For 12 crystals of space group P-42m, the task is to find one whose formation energy equals -1.304 eV/atom within 0.100 eV/atom, by calculating the formation energy of single candidates in SevenNet with SevenNet-l3i5.

For each candidate, the volume per atom has been obtained in earlier calculations. These values are listed here.

| candidate | volume per atom (Å³) |
|---|---|
| Ga2InSbN4 | 14.18 |
| AlGa2AsN4 | 12.17 |
| ZrHf3S8 | 20.81 |
| ZrTi3O8 | 10.46 |
| ScAl2GaN4 | 11.89 |
| HfNb3O8 | 11.12 |
| ZrHf3Se8 | 23.98 |
| ScGa2InN4 | 13.45 |
| Zr2HfGeSe8 | 23.96 |
| Li2AuAsTe4 | 29.87 |
| Zr2HfGeS8 | 20.53 |
| Zr2HfGeO8 | 11.09 |

In earlier results for crystals of space group P-42m, the volume per atom and the formation energy mostly rise together: a larger volume per atom goes with a higher formation energy. This trend is used in selecting the next candidate.

ZrTi3O8 was calculated first and yielded -3.013 eV/atom. To bring the value up, the next pick had a larger volume per atom. It was ZrHf3S8, whose volume per atom was 20.81 Å³, and the result was -1.331 eV/atom. This is within the tolerance of the target, so this crystal is the one sought, and the search was ended after two runs.